**Looking for the pressure that gives ZrO2 (fluorite) the wanted mean nearest-neighbour distance**

Goal for ZrO2 (fluorite): find the pressure at which its mean nearest-neighbour distance reaches 2.214 Å, within 0.002 Å. We calculate this with SevenNet-0 in SevenNet. The available settings are limited to 0, 2.5, 5, 7.5 and 10 GPa, and the answer must be sought among these.

At 0 GPa the first run comes out at 2.230 Å.

The value so far is too high. Since pressure usually brings the atoms closer together, the next run uses 5 GPa, which gives 2.214 Å. That is within the tolerance, so the search stops here after two runs.